### Selection of crystals of three elements by volume per atom

Among 15 crystals of three elements, one with a volume per atom of 20.17 Å³, within 0.80 Å³, was sought. Each candidate was calculated in turn with MACE-MPA-0 in MACE. Each candidate's mean atomic mass was known beforehand, as listed here.

| candidate | structure | mean atomic mass (u) |
|---|---|---|
| AgInTe2 | R3m | 119 |
| Al4GaSb5 | Imm2 | 79 |
| KTaO3 | Fd-3m | 54 |
| Al6Sb5As | P-62m | 70 |
| CeIrSi3 | I4mm | 83 |
| ScGaO3 | C2/c | 33 |
| SrCo2As2 | I4/mmm | 71 |
| CaMnSi | P4/nmm | 41 |
| Hf4GeSn3 | P-43m | 143 |
| ZnBeSe2 | R3m | 58 |
| InCuSe2 | Pmn2_1 | 84 |
| Ni5Si3Ge2 | C2/m | 52 |
| MoSiGe | Pnma | 66 |
| Sn3CO8 | R3m | 41 |
| BeCo2O3 | Imm2 | 29 |

The choice of the next candidate was guided by earlier results for crystals of three elements: in these, a higher mean atomic mass was mostly found together with a larger volume per atom. The search started from Ni5Si3Ge2, which gave 12.97 Å³. To raise the value, a higher mean atomic mass was needed. InCuSe2, with a mean atomic mass of 84 u, came next and gave 25.59 Å³. A straight line through the last two results put the target at a mean atomic mass of about 70 u. Of the crystals left, Al6Sb5As came nearest (70 u), and it gave 22.67 Å³. A linear estimate from the last two results placed the target near a mean atomic mass of 58 u. The closest remaining candidate was ZnBeSe2, at 58 u, which gave 20.65 Å³. This was the crystal that had been looked for, and the search ended after four runs.